# Search among crystals of space group P3m1 that contain sulfur for a target minimum direct gap

To identify a crystal with a minimum direct gap of 1.0 eV (tolerance 0.1 eV) among 10 crystals of space group P3m1 that contain sulfur, candidates were calculated sequentially with r2SCAN in GPAW 26.7.0. All calculations used geometries relaxed beforehand with PBE+D3(BJ). The table below gives the mean atomic mass for each candidate.

\begin{tabular}{lr}
\hline
candidate & mean atomic mass (u) \\
\hline
Ga8SeS7 & 53.82 \\
Mo2TeSe2S & 84.92 \\
HfSnS4 & 70.91 \\
ZrHf3Se4S4 & 89.23 \\
Al4TeSeS2 & 47.33 \\
WSeS & 98.29 \\
W2Mo2Se5S3 & 87.55 \\
Ga4TeSeS2 & 68.70 \\
Sn2Se3S & 84.40 \\
In4TeSeS2 & 91.25 \\
\hline
\end{tabular}

Earlier results show that minimum direct gaps of crystals of space group P3m1 that contain sulfur mostly fall as their mean atomic masses rise. The choice of candidates follows this.

First run: Sn2Se3S, with a minimum direct gap of 1.2 eV.

Since the value is above the target, ZrHf3Se4S4 is chosen next for its higher mean atomic mass of 89.23 u. It yields 1.0 eV.

This is the required crystal. The search is complete after two runs.